Finding the strain along [0001] under uniaxial stress at which TaNbCN (P3m1) reaches a target mean nearest-neighbour distance

Calculations with PET-OMat-S in UPET are used to determine the strain along [0001] under uniaxial stress at which the mean nearest-neighbour distance of TaNbCN (P3m1) equals 2.2369 Å, within a tolerance of 0.0020 Å. Runs are available at -2.4, -1.2, 0, +1.2 and +2.4 % and at no other settings.

At 0 %, the calculation yields 2.2512 Å.

It is known that stretching a crystal usually moves its atoms apart. With the present value too high, the search therefore continues with -2.4 %, and the result is 2.2363 Å. This result lies within the tolerance of the target, and the search ends here.